The aim is to find the biaxial strain in the (0001) plane at which the mean nearest-neighbour distance of GaIn3O6 (R3) reaches 2.061 Å, within 0.001 Å. This is determined by calculations with PBE in CP2K. Calculations are available only at the following settings: -2.4, -1.6, -0.8 and 0 %.

At 0 %, the starting point, the calculation returns 2.084 Å. At this stage the result is too high. It is known that stretching a crystal usually moves its atoms apart. The search therefore moves to −0.8 %, where the calculated value is 2.076 Å. Fitting a straight line to the two most recent runs gives an estimate of about −2.30 %. The nearest setting that can be used is −2.4 %, where the result is 2.061 Å. This is sufficiently close to 2.061 Å, and the search concludes at this point.